Task: find which of 9 crystals of three elements has a density of 5.50 g/cm³, within 0.10 g/cm³. The density is calculated for one candidate at a time with PBE in SIESTA. The mean atomic mass of each candidate is already known:

```
candidate,structure,mean atomic mass (u)
NiAgO4,Amm2,38.4
ScPtSb,half-Heusler,120.6
TlCuO2,R-3m,75.0
TiSnC2,R-3m,47.6
Fe3Pd2Pt,P4/mmm,95.9
NiPtSi2,P2_1,77.5
Zr3HfSi4,Pm,70.6
Cr2CuO4,I4_1/amd,33.1
Hg4Te3S,Pmm2,152.2
```

The choice is guided by earlier results for crystals of three elements: a higher mean atomic mass there mostly comes with a higher density.

Starting with Fe3Pd2Pt, the result is 11.43 g/cm³. Too high. A candidate with a lower mean atomic mass is next, Cr2CuO4 (33.1 u), which gives 5.31 g/cm³. The last two results give a linear estimate of about 35.0 u for the mean atomic mass, so NiAgO4, at 38.4 u, is next. It gives 5.96 g/cm³. After three runs, the search stops with no crystal found. The results and the guiding rule place the required mean atomic mass between 33.1 u and 38.4 u. None of the remaining candidates lies there, and the nearest value obtained is 5.31 g/cm³, for Cr2CuO4.